Finding a chosen maximum zone-centre phonon frequency without LO shift among crystals that contain cadmium

Among 10 crystals that contain cadmium, one is wanted with a maximum zone-centre phonon frequency without LO shift of 265 cm⁻¹, give or take 10 cm⁻¹. The maximum zone-centre phonon frequency without LO shift comes from MACE-MPA-0 calculations in MACE, run for one candidate at a time.

The table below lists the mean nearest-neighbour distance of each candidate, taken from earlier calculations.

<table>
<tr><th>candidate</th><th>structure</th><th>mean nearest-neighbour distance (Å)</th></tr>
<tr><td>MgZn2Cd3O6</td><td>P31m</td><td>2.048</td></tr>
<tr><td>CdCu7O8</td><td>P3m1</td><td>1.975</td></tr>
<tr><td>Cd6TeSe4S</td><td>P3m1</td><td>2.687</td></tr>
<tr><td>In2CdGeBi4</td><td>I-42m</td><td>2.850</td></tr>
<tr><td>Mn5CdS6</td><td>C2/m</td><td>2.572</td></tr>
<tr><td>SrCdFeBi</td><td>I4/mmm</td><td>2.995</td></tr>
<tr><td>MgCdHg4O6</td><td>P3m1</td><td>2.182</td></tr>
<tr><td>CdCu2Sn</td><td>P-6m2</td><td>2.621</td></tr>
<tr><td>GaCd2CuTe4</td><td>Cm</td><td>2.691</td></tr>
<tr><td>TiCdNiCu</td><td>P4mm</td><td>2.608</td></tr>
</table>

For crystals that contain cadmium, earlier results point to a simple pattern: the mean nearest-neighbour distance and the maximum zone-centre phonon frequency without LO shift tend to move in opposite directions. A larger mean nearest-neighbour distance mostly means a lower maximum zone-centre phonon frequency without LO shift, and the choice follows from that. A first calculation for In2CdGeBi4 yields a maximum zone-centre phonon frequency without LO shift of 160 cm⁻¹. To bring the value up, a crystal with a smaller mean nearest-neighbour distance is needed. CdCu2Sn, with a mean nearest-neighbour distance of 2.621 Å, gives 208 cm⁻¹. Too low. Moving to a smaller mean nearest-neighbour distance, the next choice is Mn5CdS6 (2.572 Å), which yields 265 cm⁻¹. This is the crystal that was being looked for, so the search ends here.